Using PBE in CP2K, I looked for the biaxial strain in the (111) plane at which the strain normal to the plane of BN (zinc blende) equals -0.15 % to within 0.02 %. The settings available to me were limited to -1, -0.5, +0.5 and +1 %.

I began with +0.5 %, which gives -0.08 %.

So far the value was too high. It is well established that a crystal that is stretched in a plane usually gets thinner across it, so the next setting to try was +1 %, and it gave -0.15 %. That is close enough to the target of -0.15 %, so the search ends after two runs.